# Matching a wanted surface energy within films with (11-20) faces

The task is to pick out, from 11 films with (11-20) faces, one with a surface energy of 0.436 J/m² within 0.090 J/m². The candidates are calculated singly with MACE-MPA-0 in MACE. From previous calculations we know the mean nearest-neighbour distance for every candidate. Here they are:

```
candidate         crystal structure   film  mean nearest-neighbour distance (Å)
TaCr3CN3(11-20)                P3m1  6.9 Å                                 1.95
TiNbN2(11-20)                 P-6m2  7.4 Å                                 2.07
Cd2AsCl(11-20)                 P3m1  4.5 Å                                 2.58
Li2NbBiO6(11-20)                R-3  7.9 Å                                 1.97
TaNbC2(11-20)                  R-3m  7.8 Å                                 2.17
HgSbTe2(11-20)                P-6m2  7.7 Å                                 2.86
AlCu2Ag2(11-20)                 R3m  7.0 Å                                 2.56
AlNiCu2(11-20)                 P3m1  5.3 Å                                 2.41
Li2ZnSi3(11-20)                P3m1  6.1 Å                                 2.49
Ga5SbAs4(11-20)                 R3m  6.1 Å                                 2.48
GaIn3As4(11-20)                 R3m  6.5 Å                                 2.58
```

For films with (11-20) faces, past results suggest that a lower surface energy usually comes with a larger mean nearest-neighbour distance. We pick candidates with that in mind. The search opens with AlNiCu2(11-20). Its surface energy is 1.422 J/m². Too high. Going to a larger mean nearest-neighbour distance, we tried HgSbTe2(11-20) (2.86 Å) and got 0.035 J/m². The value is too low, so we went for Cd2AsCl(11-20), which has a smaller mean nearest-neighbour distance of 2.58 Å. It gives 0.076 J/m². That is too low, so we moved to a crystal with a smaller mean nearest-neighbour distance: Ga5SbAs4(11-20), at 2.48 Å. It gives 0.516 J/m². With that, we have found the crystal we wanted, and no further candidates need checking.